Screening the density of crystals that contain tellurium

The question is which of 12 crystals that contain tellurium has a density of 3.679 g/cm³, within 0.200 g/cm³. The density is calculated with r2SCAN+D3(BJ)-ATM in the unnamed code, one candidate at a time. Known values of mean atomic mass for the candidates are as follows.

\begin{tabular}{lrr}
\hline
candidate & structure & mean atomic mass (u) \\
\hline
PtTeSe & P3m1 & 134 \\
TeH4C9N2 & C2/m & 17 \\
LaTe & rock salt & 133 \\
LiAlTe2 & Amm2 & 72 \\
MgTe & wurtzite & 76 \\
Mg3CdTe4 & P-4m2 & 87 \\
GeBiTe3 & P-31m & 133 \\
GaInTe2 & P6\_3mc & 110 \\
Hg5Te4Se & R3m & 159 \\
Hg2TeSe & P-4m2 & 152 \\
GaInTe3 & R32 & 113 \\
Zn4Te3S & Pmm2 & 85 \\
\hline
\end{tabular}

For crystals that contain tellurium, earlier results link a higher mean atomic mass with a higher density in most cases, which indicates where to look next.

The first candidate is GeBiTe3, with a density of 6.407 g/cm³.

With the result above the target, the search moves to a lower mean atomic mass and takes MgTe (76 u), which gives 3.785 g/cm³.

MgTe meets the target with 3.785 g/cm³, after two runs.